# Identifying a crystal with a chosen minimum direct gap among crystals of space group Cm

The minimum direct gap is to be calculated, candidate by candidate, for 11 crystals of space group Cm until one matches 0.889 eV within 0.070 eV. All runs use WC in GPAW 26.7.0. The structures used here were obtained from an earlier relaxation with PBEsol. The mean atomic mass of each candidate is already known and listed below.

\begin{tabular}{lr}
\hline
candidate & mean atomic mass (u) \\
\hline
Y2HfTiO7 & 47 \\
Si5SnC6 & 28 \\
Cd4Te2SeS & 102 \\
Si5PbC6 & 35 \\
Al3In5AsP7 & 59 \\
Mg2ZnHg2Te5 & 115 \\
AlGaTe3 & 96 \\
Si5GeC6 & 24 \\
ScGa5N6 & 40 \\
Ge2Sn2Te3Se & 106 \\
ZnGe2SnN4 & 48 \\
\hline
\end{tabular}

Prior data on crystals of space group Cm link a higher mean atomic mass with a smaller minimum direct gap in most cases. This relation directs the search. First, Ge2Sn2Te3Se is calculated, yielding 0.369 eV. Since the value lies below the target, we choose Cd4Te2SeS, a crystal with a lower mean atomic mass (102 u). It returns 0.374 eV. Too low: the next candidate needs a lower mean atomic mass. AlGaTe3, at 96 u, yields 0.535 eV. The result falls short of the target. We turn to Al3In5AsP7, whose mean atomic mass is lower at 59 u, and obtain 1.151 eV. No remaining candidate has a mean atomic mass in the expected range of 59 u to 96 u, a range that follows from the results and the search rule together. The search therefore stops after four runs. The closest result is 1.151 eV, for Al3In5AsP7.